Selecting from crystals that contain aluminium by transverse speed of sound

Calculations with AM05 in VASP 6.6.1 are used to find which of 12 crystals that contain aluminium has a transverse speed of sound of 2.387 km/s to within 0.200 km/s, treating one candidate at a time. The volume per atom of each candidate is known from earlier calculations and is listed below.

\begin{tabular}{lr}
\hline
candidate & volume per atom (Å³) \\
\hline
Al3SbAs2 (I-4m2) & 25.044 \\
AlGa2Sb3 (I-4m2) & 29.025 \\
AlGa2As3 (I-4m2) & 22.875 \\
AlN (rock salt) & 8.257 \\
Mg2AlCuSe4 (I-42m) & 23.841 \\
AlAgTe2 (P3m1) & 26.251 \\
AlN (wurtzite) & 10.451 \\
InAlN2 (P-4m2) & 12.773 \\
AlRu2Ge (P4/mmm) & 13.164 \\
AlN (P6\_3/mmc) & 9.763 \\
Al2NiRu (P4/mmm) & 12.518 \\
AlN (zinc blende) & 10.484 \\
\hline
\end{tabular}

Earlier results show a trend for crystals that contain aluminium: those with a larger volume per atom mostly have a lower transverse speed of sound. Candidates are chosen with this in mind.

1. The search starts with AlGa2As3, for which the calculation gives 2.991 km/s.
2. As the value is too high, a candidate with a larger volume per atom is selected, namely AlAgTe2, with 26.251 Å³. Its result is 1.682 km/s.
3. On a linear estimate from the last two results, the target corresponds to a volume per atom of about 24.433 Å³. The nearest remaining candidate is Mg2AlCuSe4, with 23.841 Å³. It gives 2.267 km/s.

This crystal is therefore the one sought, and the search ends here.